**Using share of Mg replaced by Si to adjust the distance to the site's neighbours of Mg (hcp)**

For Mg (hcp), the distance to the site's neighbours depends on the share of Mg replaced by Si. We look for the setting that gives 3.1468 Å, within 0.0100 Å, using MACE-MPA-0 in MACE. The available settings are limited to 0, 2.78, 4.17 and 6.25 %. Other settings cannot be computed.

The first run, at 2.78 %, gives 3.1129 Å.

We are below the target so far. To learn which way to go, we calculate at 6.25 % as well, which gives 3.1058 Å.

The direction was wrong. A run on the opposite side, at 0 %, gives 3.1808 Å.

The settings 0 % and 2.78 % are neighbours, and the target of 3.1468 Å lies between their results. Neither result is within the tolerance, though. The closest is 2.78 %, with 3.1129 Å. A straight line between the two results reaches the target at about 1.4 %.